Finding the biaxial strain in the (001) plane that gives HfO2 (rutile) a target band gap

This search asks at which biaxial strain in the (001) plane the band gap of HfO2 (rutile) reaches 3.910 eV, within 0.008 eV. PBEsol calculations in CP2K answer it. A run is possible at -0.8, 0, +0.8 and +1.6 %, and at no setting in between or beyond.

The first run, at 0 %, gives 3.964 eV. That is too high, and one run does not show which way to go, so a second run follows at -0.8 %. It gives 4.027 eV.

A linear estimate from the last two runs puts the target near +0.69 %. We run at +0.8 %, the closest setting available, and obtain 3.908 eV. This value falls within the tolerance of the target, so the search ends here after three runs.